Searching crystals of space group Fm-3m for a crystal with a chosen maximum zone-centre phonon frequency without LO shift

Calculations with r2SCAN in the unnamed code, one candidate at a time, are used to find which of 14 crystals of space group Fm-3m has a maximum zone-centre phonon frequency without LO shift of 567.98 cm⁻¹, allowing 20.00 cm⁻¹.

The table below gathers the mean nearest-neighbour distance of each candidate, taken from earlier calculations.

```json
[
  {"candidate": "Ba2TaBiO6", "mean nearest-neighbour distance (Å)": 2.2315},
  {"candidate": "Sr6SnO8", "mean nearest-neighbour distance (Å)": 2.3469},
  {"candidate": "Ba2TaFeO6", "mean nearest-neighbour distance (Å)": 2.1790},
  {"candidate": "Cs2ScAgCl6", "mean nearest-neighbour distance (Å)": 2.7622},
  {"candidate": "YSn3", "mean nearest-neighbour distance (Å)": 3.2948},
  {"candidate": "V3W", "mean nearest-neighbour distance (Å)": 2.6221},
  {"candidate": "Cs2ZrF6", "mean nearest-neighbour distance (Å)": 2.2934},
  {"candidate": "Ba2TaRuO6", "mean nearest-neighbour distance (Å)": 2.1748},
  {"candidate": "Zr3PbO4F6", "mean nearest-neighbour distance (Å)": 2.1876},
  {"candidate": "Ti3Sn", "mean nearest-neighbour distance (Å)": 2.8565},
  {"candidate": "NiCu6Pt", "mean nearest-neighbour distance (Å)": 2.5626},
  {"candidate": "Cs2LiLaI6", "mean nearest-neighbour distance (Å)": 3.2657},
  {"candidate": "CaTiF6", "mean nearest-neighbour distance (Å)": 1.9175},
  {"candidate": "Cs2GeF6", "mean nearest-neighbour distance (Å)": 2.1182}
]
```

In earlier calculations on crystals of space group Fm-3m, a larger mean nearest-neighbour distance has mostly been accompanied by a lower maximum zone-centre phonon frequency without LO shift, which gives the search a sensible direction.

The first candidate is V3W, and its maximum zone-centre phonon frequency without LO shift comes out at 285.05 cm⁻¹. The value lies below the target. A smaller mean nearest-neighbour distance is needed, and Cs2GeF6, with 2.1182 Å, gives 598.61 cm⁻¹. A linear estimate places the target at a mean nearest-neighbour distance of around 2.1674 Å, so the next candidate is Ba2TaRuO6, whose mean nearest-neighbour distance is 2.1748 Å. It gives 787.05 cm⁻¹. The result for Ba2TaRuO6 does not follow the rule of thumb and ends up further from the target. Clearly the mean nearest-neighbour distance is not everything, and the search proceeds. Being too high, the result points towards a larger mean nearest-neighbour distance, so NiCu6Pt is tried next. Its mean nearest-neighbour distance is 2.5626 Å, and it yields 271.52 cm⁻¹. A straight line through the last two results puts the target at a mean nearest-neighbour distance of about 2.3396 Å. Of the crystals left, Sr6SnO8 comes closest with 2.3469 Å, and it gives 505.20 cm⁻¹. Following a straight line through the last two points leads to a mean nearest-neighbour distance of about 2.2890 Å. The best match left is Cs2ZrF6, with 2.2934 Å, and the calculation returns 574.67 cm⁻¹. With that, the target of 567.98 cm⁻¹ is met within the tolerance, and the search has found its crystal after six runs.